Using PBEsol in GPAW 26.7.0, we searched for the biaxial strain in the (0001) plane that brings the volume per atom of MnTe (NiAs type) to 21.425 Å³, with a tolerance of 0.040 Å³. Only the settings 0, +1.2, +2.4 and +3.6 % were available for runs, and no values between them have been computed.

Our starting point was +3.6 %, where the calculation gave 22.035 Å³.

Since stretching a crystal usually gives it more volume, and the value found so far was too high, the search shifted to +1.2 %, where the result was 21.451 Å³. The target of 21.425 Å³ is therefore met at +1.2 %, where the value is 21.451 Å³, and two runs were needed to get there.